We want the density of states near the Fermi level of Ga3Co (P4_2/mnm) at 0.79 states/eV per atom, within 0.01 states/eV per atom, and need the thickness of a film with (100) faces that gets us there. Method: PBE, program: GPAW 26.7.0. The available settings are limited to 6.3, 9.4, 12.5 and 15.7 Å, and the answer must be sought among these.

Starting point 9.4 Å, result 0.55 states/eV per atom. That is too low, and one run doesn't show which way to go, so we tried 15.7 Å next. It gives 0.51 states/eV per atom. That went the wrong direction. Next is 6.3 Å on the other side, which gives 0.79 states/eV per atom. That is within the tolerance, so the search stops here after three runs.